Searching crystals that contain caesium for a chosen maximum zone-centre phonon frequency without LO shift

Among 11 crystals that contain caesium, we search for one whose maximum zone-centre phonon frequency without LO shift equals 162 cm⁻¹ to within 20 cm⁻¹. Each candidate is calculated in turn with PBEsol in Quantum ESPRESSO. Earlier calculations give the volume per atom of each candidate, as listed in the following table.

| candidate | volume per atom (Å³) |
|---|---|
| Cs2NaScCl6 (Fm-3m) | 28.244 |
| Cs3Sb (Fm-3m) | 45.816 |
| CsKBr2 (P-3m1) | 40.245 |
| Cs2S (P6_3/mmc) | 36.002 |
| CsInO2 (P6_3/mmc) | 16.524 |
| Cs2LiYCl6 (Fm-3m) | 27.731 |
| Cs2TiF6 (P-3m1) | 18.186 |
| CsNaNiF6 (F-43m) | 16.666 |
| CsPbF3 (cubic perovskite) | 22.212 |
| CsCl (P6_3/mmc) | 50.326 |
| CsCaH3 (cubic perovskite) | 18.684 |

Earlier results give a useful pointer here: among crystals that contain caesium, those with a larger volume per atom tend, in most cases, to have a lower maximum zone-centre phonon frequency without LO shift. Starting with CsInO2, we obtain a maximum zone-centre phonon frequency without LO shift of 466 cm⁻¹. As the value is too high, the next candidate should have a larger volume per atom. For Cs2NaScCl6, with 28.244 Å³, the calculation gives 296 cm⁻¹. From a linear estimate based on the last two results, the target should lie at a volume per atom near 37.482 Å³. The nearest remaining candidate, Cs2S at 36.002 Å³, gives 153 cm⁻¹. The search thus ends with this crystal, which matches the target of 162 cm⁻¹ within the tolerance. In total it took three runs.